Among 12 crystals of space group R-3m, we seek one whose band gap equals 1.66 eV within 0.10 eV. The band gap is computed with AM05 in Elk 10.4.9, for a single candidate per run. Before these calculations, all structures were relaxed with PBEsol.

Each candidate is listed below with its mean atomic mass, which is known in advance.

```
candidate  mean atomic mass (u)
GaAlN2                    31.18
NaClF2                    24.11
TaVC2                     63.98
NaBrF2                    35.22
VMoC2                     42.73
NaIF2                     46.97
GaInN2                    53.14
CoCu                      61.24
ZrTaC2                    74.05
MgSnN2                    42.76
YInN2                     57.94
TaNbC2                    74.47
```

Among crystals of space group R-3m, a higher mean atomic mass mostly goes with a smaller band gap, as earlier results show. We use this to choose which candidate to calculate. We begin with TaVC2. Result: 0.00 eV. The result is below the target. We therefore choose a candidate with a lower mean atomic mass, namely MgSnN2 (42.76 u), and obtain 1.95 eV. Joining the two latest results by a straight line, we expect the target near a mean atomic mass of 45.92 u. We take NaIF2, whose mean atomic mass of 46.97 u is nearest, and obtain 2.52 eV. NaIF2 does not follow the rule of thumb: its result lies further from the target. This shows that the mean atomic mass is not all that matters. The search continues. We are above the target and go to a higher mean atomic mass: the calculation for YInN2, with a mean atomic mass of 57.94 u, yields 1.69 eV. Hence this crystal is the one we set out to find, and the search ends.